To find a crystal among 10 crystals of four elements whose band gap equals 1.5 eV within 0.2 eV, we calculated the band gap candidate by candidate using HISS in the unnamed code.

Earlier calculations provide the mean nearest-neighbour distance for each candidate, and these values are collected in the following table.

```
candidate   structure  mean nearest-neighbour distance (Å)
ZnAlCuSe3          Cm                                 2.39
MgGaInSe4         R3m                                 2.50
LuScV2O8        I-4m2                                 1.77
Ti2SiGeO8       I-4m2                                 1.71
Zr2SiGeO8       I-4m2                                 1.75
FeCoRuGe         R-3m                                 2.53
Ti2TaNbAl4     I4/mmm                                 2.80
Sr2NiCuSb2      P-6m2                                 2.83
HfTi2AlN         Cmcm                                 2.24
Nb2MoCN2       I4/mmm                                 2.10
```

Since earlier results for crystals of four elements show that a smaller band gap is mostly found where the mean nearest-neighbour distance is larger, the search was directed accordingly. The initial calculation, for LuScV2O8, gives 5.2 eV. The value exceeds the target, and we therefore selected ZnAlCuSe3, whose mean nearest-neighbour distance of 2.39 Å is larger. Its calculation gives 2.3 eV. A straight line through the last two results puts the target at a mean nearest-neighbour distance of about 2.56 Å. Of those left, FeCoRuGe comes nearest (2.53 Å), and it gives 0.0 eV. A straight line through the last two results puts the target at a mean nearest-neighbour distance of about 2.44 Å. Of the candidates left, MgGaInSe4 comes nearest, with 2.50 Å. It gives 0.8 eV. The search does not yield a crystal with the desired properties. On the basis of the results already in hand and the rule that directed the choice of candidates, such a crystal would have a mean nearest-neighbour distance from 2.39 Å to 2.50 Å, but none of the untried candidates lies in this range. The nearest approach to it came from MgGaInSe4, with 0.8 eV.